Which pressure brings the lattice parameter c of TaNbAl6 (C2/m) to 7.5820 Å, give or take 0.0060 Å? The answer comes from PBEsol calculations in Quantum ESPRESSO 7.5. At present, the runs are limited to 0, 2, 4 and 8 GPa.

The search opens with a run at 2 GPa, which gives 7.6166 Å.

So far the result is too high, and pressure usually shortens the lattice parameters. This points to 4 GPa as the next setting. It gives 7.5832 Å.

That result is close enough to 7.5820 Å, and the search stops after two runs.